# Memo: biaxial strain in the (100) plane needed to reach a target density for WMo7 (P2/m)

To find the biaxial strain in the (100) plane that brings the density of WMo7 (P2/m) to 11.56 g/cm³ (within 0.03 g/cm³), a series of LDA calculations was run in VASP 6.6.1. Runs are available only at -2.4, -1.2, 0, +1.2 and +2.4 %.

Starting at 0 % yields 11.69 g/cm³. So far the value is too high, and stretching a crystal usually lowers its density. On that basis +1.2 % is next. Outcome: 11.55 g/cm³.

That is within tolerance of the target, so the search stops here. An exact value of 11.56 g/cm³ would correspond to roughly +1.11 %, interpolated between runs.